Finding a match in density among crystals of space group I4/mmm

Here's a search through 11 crystals of space group I4/mmm for a density of 9.0 g/cm³ (tolerance 0.4 g/cm³). Each density is a PET-OMat-S calculation in UPET, done one candidate at a time.

Known mean atomic mass for all candidates:

```
candidate   mean atomic mass (u)
Cu2Pt                      107.4
Ta8Co                      167.4
TmFe2Si2                    67.4
CaCu2P2                     45.8
Li3ICl2                     36.4
FeCo8Se4S4                  57.1
Ti3NbN4                     36.6
Nb4Sn3                     104.0
InPb4Te5                   158.2
NaAg2BN2                    46.3
La2TeS2                     93.9
```

Looking at earlier results for crystals of space group I4/mmm, those with a higher mean atomic mass tend to have a higher density. I used that to pick candidates.

I started with Li3ICl2, which gives 2.9 g/cm³. That's too low, so next is a crystal with a higher mean atomic mass: Cu2Pt, at 107.4 u. It gives 13.6 g/cm³. A straight line through the last two results puts the target at a mean atomic mass of about 76.9 u. Of the candidates left, TmFe2Si2 is closest (67.4 u), and it gives 7.7 g/cm³. Since the result is below the target, I picked a crystal with a higher mean atomic mass, La2TeS2 with 93.9 u, and got 5.1 g/cm³. La2TeS2 went in the opposite direction to what the mean atomic mass suggested, so the mean atomic mass is only a rough guide. Since the result is below the target, I picked a crystal with a higher mean atomic mass, Nb4Sn3 with 104.0 u, and got 8.7 g/cm³. This crystal fits 9.0 g/cm³, which means the search is over after five runs.